### Matching a wanted density of states near the Fermi level with one of the crystals of space group Pm that contain antimony

The task: among 9 crystals of space group Pm that contain antimony, find one with a density of states near the Fermi level of 0.35 states/eV per atom, within 0.01 states/eV per atom. Each candidate takes a PBEsol calculation in VASP 6.6.1, run one after another. The table below lists the mean nearest-neighbour distance of every candidate, taken from earlier calculations.

```
candidate	mean nearest-neighbour distance (Å)
Ga3SbAs3P	2.4398
GaInSbN	2.1601
InBSbAs	2.3196
CuAg5Sb2	2.8479
Y2GaBSb4	2.5435
Ga2In2SbP3	2.4466
GaInSb2N4	2.0044
Ga2Tl2Bi3Sb	2.9777
AlGa2SbN4	1.9451
```

Earlier results show a rule for crystals of space group Pm that contain antimony: if the mean nearest-neighbour distance is larger, the density of states near the Fermi level is mostly higher too. The choice follows this rule. Candidate one is Ga3SbAs3P, and its density of states near the Fermi level is 0.17 states/eV per atom. That is too low, so the next crystal should have a larger mean nearest-neighbour distance: Ga2Tl2Bi3Sb, with 2.9777 Å. It gives 0.48 states/eV per atom. From the last two results, a linear estimate gives a mean nearest-neighbour distance of about 2.7521 Å. We take CuAg5Sb2, the nearest remaining crystal at 2.8479 Å, and get 0.24 states/eV per atom. The search ends here without a match. From the results so far and the search rule, the crystal we want should have a mean nearest-neighbour distance between 2.8479 Å and 2.9777 Å, but none of the untried candidates falls in that range. The closest result was that of CuAg5Sb2, at 0.24 states/eV per atom.